The aim was to find the share of Al replaced by Ga that brings the lattice parameter c of Al2O3 (R-3c) to 13.0044 Å, within 0.0200 Å. I calculated it with LDA in ABINIT 10.8.3. Calculations are possible at 0, 25, 50, 75 and 100 % only, and at no other setting.

A first calculation at 75 % gives 13.1770 Å. This is above the target. To learn which way to go, I made a second run at 50 % and obtained 13.0405 Å.

Since the step went the right way but stopped short, I continued to 0 %, which gives 12.8563 Å. Since the target falls between the results at 0 % and 50 %, the next run was at 25 %, between the two. The result is 12.9611 Å. No available setting meets the target. The results for the neighbouring settings 25 % and 50 % enclose 13.0044 Å, yet both fall outside the tolerance. I list 50 % as the closest, with 13.0405 Å, and linear interpolation between the two gives about 39 %.